Finding the biaxial strain in the (0001) plane that gives Ge3N4 (P6_3/m) a chosen minimum direct gap

Which biaxial strain in the (0001) plane gives Ge3N4 (P6_3/m) a minimum direct gap of 2.64 eV, within 0.02 eV? To find out, we calculate the minimum direct gap with PBEsol in VASP at several settings. We can carry out runs at -4.5, -3, -1.5 and 0 % and at no other settings.

At -3 %, the starting point, the result is 2.60 eV. Too low, then. One point says nothing about direction, so we add a run at 0 % and obtain 2.13 eV. That step moved us away from the target. We therefore try -4.5 %, on the other side, and obtain 2.71 eV. Here the search cannot succeed. The target of 2.64 eV falls between the results for the adjacent settings -4.5 % and -3 %, and neither is within the tolerance. The nearer result belongs to -3 % and is 2.60 eV. A straight-line estimate puts the target at about -3.5 %.